This search goes through 8 crystals that contain caesium to find a band gap of 0.7 eV, within 0.1 eV. One candidate is calculated at a time, using LDA in GPAW 26.7.0. The structures come from an earlier relaxation with PBEsol.

The candidates and their known mean atomic masses are as follows.

```
candidate,mean atomic mass (u)
CsCdP3O6 (R3),39.48
Cs2CuBiI6 (P4/mmm),129.97
Cs4HgP2 (R-3m),113.45
Cs2NaInI6 (P4/mmm),116.50
CsNaTa2O6 (Amm2),61.38
Cs2Pb2H3Br3 (Pmm2),92.30
CsNaCl2 (Cmcm),56.70
Cs4GeSnCl12 (R-3m),63.80
```

In crystals that contain caesium, as earlier results show, the band gap mostly falls as the mean atomic mass rises: a higher mean atomic mass goes with a smaller band gap. This guides the search. The first candidate is Cs4GeSnCl12. Its band gap comes out as 2.1 eV. Since the value is too high, Cs2Pb2H3Br3 is chosen next for its higher mean atomic mass, 92.30 u. It gives 0.7 eV. That matches the target of 0.7 eV, so this is the crystal sought. The search stops here.